**The density of Cr2Al (I4/mmm) as a function of strain along [110] under uniaxial stress**

Calculations with RPBE, performed in GPAW, are used to determine the strain along [110] under uniaxial stress at which the density of Cr2Al (I4/mmm) equals 5.571 g/cm³ to within 0.004 g/cm³. Within this study, a crystal can be evaluated at -1, 0, +1 and +2 % only.

Starting at 0 %, one obtains 5.627 g/cm³.

The result up to this point is too high. Given that stretching a crystal usually lowers its density, the setting +1 % is examined next. It gives 5.600 g/cm³.

A linear estimate from the two latest runs gives approximately +2.1 %. The nearest available setting is +2 %, where the result is 5.572 g/cm³.

The target of 5.571 g/cm³ is thereby met within the tolerance, and the search stops here.

All runs of this study are tabulated below in the order of their execution.

| strain (%) | density (g/cm³) |
|---|---|
| 0 | 5.627 |
| 1 | 5.600 |
| 2 | 5.572 |